# A target bulk modulus: choosing among crystals of space group I4/mmm

Here the search runs over crystals, not settings: 8 crystals of space group I4/mmm, each calculated in turn with PBEsol in the unnamed plane-wave code, until one has a bulk modulus of 61 GPa within 7 GPa.

We start from the volume per atom values of the candidates, which come from earlier calculations:

| candidate | volume per atom (Å³) |
|---|---|
| AgAuSn | 19.7 |
| Zr3HfN4 | 11.7 |
| LaScSn | 28.4 |
| Cr2Ga | 12.1 |
| MgPd2Pt5 | 14.8 |
| Sn5Te4Se | 30.2 |
| TiVGe | 14.6 |
| InPd3 | 15.6 |

Among crystals of space group I4/mmm, a larger volume per atom mostly goes with a lower bulk modulus, according to earlier results. This helps us choose. The first candidate is TiVGe, with a bulk modulus of 163 GPa. This lies above the target. A crystal with a larger volume per atom comes next, namely AgAuSn (19.7 Å³), and the result is 99 GPa. To come down, we choose LaScSn, whose volume per atom is larger, at 28.4 Å³. Its result is 59 GPa. So this is the crystal we wanted, found after three runs.